**Selecting one of the crystals of three elements by its density**

Among 9 crystals of three elements, I looked for one with a density of 3.5 g/cm³ within 0.2 g/cm³, calculating the density with r2SCAN in the unnamed plane-wave code for one candidate at a time. The table below gives the known mean atomic mass of every candidate.

| candidate | structure | mean atomic mass (u) |
|---|---|---|
| TiSiC2 | P3m1 | 25.0 |
| CsLaS2 | R-3m | 84.0 |
| Al2NiPt | I4/mmm | 76.9 |
| NaHgAs | P4/nmm | 99.5 |
| In2Ge2O7 | Fd-3m | 44.3 |
| BaRu2As2 | I4/mmm | 97.9 |
| AlGa3O6 | Cm | 33.2 |
| Mg3Zn2O5 | Immm | 28.4 |
| Na3V6N11 | P4bm | 26.4 |

The choice of candidates was guided by earlier results for crystals of three elements, in which a higher mean atomic mass was mostly accompanied by a higher density.

The first candidate was NaHgAs, for which I obtained a density of 6.9 g/cm³. This is too high, so I turned to a crystal with a lower mean atomic mass: AlGa3O6, whose mean atomic mass is 33.2 u. It gave 5.4 g/cm³. The result lies above the target, which calls for a lower mean atomic mass. I took TiSiC2, at 25.0 u, and its calculation gave 3.6 g/cm³. With this result inside the tolerance, I identified this crystal as the one sought.